Objective: identify which of 10 single layers has an electron affinity of 1.442 eV, within 0.100 eV. The electron affinity is calculated for one candidate at a time with PBE0@PBE in GPAW. Atomic positions and cell parameters were taken from a preceding rev-vdW-DF2 relaxation. Earlier calculations give the following values of band gap for the candidates.

| candidate | band gap (eV) |
|---|---|
| Si3H | 2.16 |
| PtSn3Se8 | 2.22 |
| WMoS4 | 3.00 |
| ZrSeS | 2.28 |
| Sb2Se3 | 2.01 |
| PbO | 4.33 |
| InBr | 3.93 |
| BaSnF4 | 5.88 |
| GaSe | 3.48 |
| WMoTe4 | 2.26 |

For single layers, earlier results indicate that band gap and electron affinity mostly move in opposite directions: a larger band gap goes with a smaller electron affinity. This relation is used to select candidates. Candidate 1: PtSn3Se8. Calculated electron affinity: 4.457 eV. The value is too high. BaSnF4, with its larger band gap of 5.88 eV, is calculated next and yields 0.877 eV. To raise the result, PbO is chosen, whose band gap is smaller (4.33 eV). Its value is 1.483 eV. This is the crystal that was looked for. No further candidates are examined.